Which of 14 films with (001) faces has an electron affinity of 2.594 eV, within 0.200 eV? I calculate the electron affinity with r2SCAN in the unnamed plane-wave code, one candidate at a time.

Earlier calculations provide the mean nearest-neighbour distance for each candidate, as follows.

| candidate | crystal structure | film | mean nearest-neighbour distance (Å) |
|---|---|---|---|
| RuWO4(001) | P-42_1m | 11.3 Å | 1.874 |
| LuGaO3(001) | C2/m | 11.9 Å | 1.896 |
| ScN(001) | rock salt | 13.4 Å | 2.205 |
| PtSbAs(001) | P2_13 | 6.2 Å | 2.500 |
| TaInO4(001) | P2/c | 10.3 Å | 1.937 |
| NaAgCl2(001) | – | 11 Å, Na at the surface | 2.754 |
| Bi2SO2(001) | Pnnm | 5.7 Å | 2.250 |
| NbNiO4(001) | P2/c | 5.0 Å | 1.853 |
| CuPbAsO4(001) | P-1 | 15.0 Å | 1.819 |
| LaAs2(001) | P2_1/c | 5.1 Å | 2.659 |
| ZnGeO3(001) | Pnma | 7.5 Å | 1.894 |
| TaGaO4(001) | P2/c | 7.4 Å | 1.895 |
| PbS(001) | rock salt | 5.9 Å | 2.657 |
| LiAgF4(001) | P2_1/c | 8.1 Å | 1.846 |

Earlier results for films with (001) faces show that those with a larger mean nearest-neighbour distance mostly have a smaller electron affinity. I used this to choose among the candidates.

1. My first calculation is for LaAs2(001) and gives 3.290 eV.
2. To bring the value down, I pick NaAgCl2(001), with a larger mean nearest-neighbour distance (2.754 Å), and get 2.651 eV.

With this result, the search is complete. This is the crystal I was after.